**Crystals that contain tin and their band gaps: finding the one we needed**

The search ran over 13 crystals that contain tin, looking for a band gap of 0.47 eV within 0.09 eV. Candidates were calculated one after another with r2SCAN in GPAW 26.7.0. We did not relax the structures in these runs. That had been done beforehand with PBEsol.

This was the mean atomic mass we already knew for each candidate:

\begin{tabular}{lr}
\hline
candidate & mean atomic mass (u) \\
\hline
Ga2CuSn (Pmm2) & 80.4 \\
SnO2 (P3\_221) & 50.2 \\
SnTe (R3m) & 123.2 \\
Ni3Sn (Cu3Au type) & 73.7 \\
CsRbSnI6 (F-43m) & 122.1 \\
Sn3Sb2 (Pn-3m) & 119.9 \\
GeSnPb2 (P3m1) & 151.4 \\
ZrTiSnPbO6 (Pmm2) & 56.1 \\
Mg2Sn (antifluorite) & 55.8 \\
Si5Ge6Sn (Pmm2) & 57.9 \\
Cs2SnCl6 (Fm-3m) & 66.4 \\
Cs2GeSnBr6 (P4/mmm) & 93.7 \\
Cd2GeSnP4 (Aem2) & 67.5 \\
\hline
\end{tabular}

Earlier results for crystals that contain tin showed that those with a higher mean atomic mass mostly had a smaller band gap. We used that to guide the choice.

First up was Ni3Sn. Its band gap was 0.00 eV. To bring the value up, the next pick had a lower mean atomic mass. It was Si5Ge6Sn, whose mean atomic mass was 57.9 u, and the result was 0.40 eV. That matched 0.47 eV, which made this the crystal we had been after.